# Screening crystals of space group I-4 for a prescribed band gap

A crystal with a band gap of 0.59 eV, within 0.07 eV, is sought among 10 crystals of space group I-4. One candidate at a time is calculated with WC in FLEUR MaX-R8.1. Before these calculations, the structures were relaxed with HSE06. The mean atomic mass of each candidate is already known and is listed below.

| candidate | mean atomic mass (u) |
|---|---|
| AlAg2BSe4 | 71.2 |
| AlAu2BSe4 | 93.5 |
| CuAgHgSiSe4 | 89.5 |
| MgCuAgSiSe4 | 67.5 |
| ZnCuAgSiSe4 | 72.6 |
| GaInCu2S4 | 55.0 |
| Al2AgAuS4 | 60.9 |
| LiAl2AgS4 | 37.1 |
| LiAl2AgTe4 | 84.9 |
| LiAl2AgSe4 | 60.6 |

Earlier results for crystals of space group I-4 show that those with a higher mean atomic mass mostly have a smaller band gap. This guides the choice among the candidates. The first calculation, for CuAgHgSiSe4, gives 0.00 eV. Since the value is too low, ZnCuAgSiSe4 is taken next for its lower mean atomic mass of 72.6 u. The result is 0.23 eV. The result is below the target. A lower mean atomic mass is chosen next: MgCuAgSiSe4, with 67.5 u, which gives 0.63 eV. The result agrees with the target of 0.59 eV within the tolerance. This crystal is the one looked for.